At which biaxial strain in the (001) plane does the band gap of AlB3As4 (P-43m) come to 0.220 eV, within 0.030 eV? Calculations with PBEsol, performed in ABINIT, are used to answer this. Only the following settings can be evaluated: -4.5, -3, -1.5 and 0 %.

The first run, at -1.5 %, gives 0.604 eV. With the value too high and only one run available, the correct direction is unknown. A run at -4.5 % gives 0.238 eV. This meets the tolerance, and the search is complete after two runs.